## Picking one of the crystals that contain tin by its density

Among 8 crystals that contain tin, we want one whose density is 10.10 g/cm³, within 0.20 g/cm³. The density comes from PBEsol calculations in VASP 6.6.1, one crystal at a time. We already know the mean atomic mass of all candidates. The table gives it.

| candidate | structure | mean atomic mass (u) |
|---|---|---|
| Sn7C | Cm | 105 |
| ZrCo6Si2Sn4 | P-6m2 | 75 |
| Ag2Au3Pd4Sn3 | P-3m1 | 132 |
| MoGeSnC | P3m1 | 75 |
| Cu6SnPb | Pmm2 | 88 |
| Mg4Si2GeSnN8 | P1 | 29 |
| Si2GeSnO8 | P-4m2 | 31 |
| HfGe2SnO8 | P2 | 48 |

For crystals that contain tin, earlier results show that a higher mean atomic mass mostly goes with a higher density. We use this to pick the next candidate. The first candidate is ZrCo6Si2Sn4. The calculation gives 8.73 g/cm³. This is too low. So we pick a crystal with a higher mean atomic mass: Cu6SnPb, with 88 u. It gives 10.17 g/cm³. So this crystal is the one we wanted. We stop.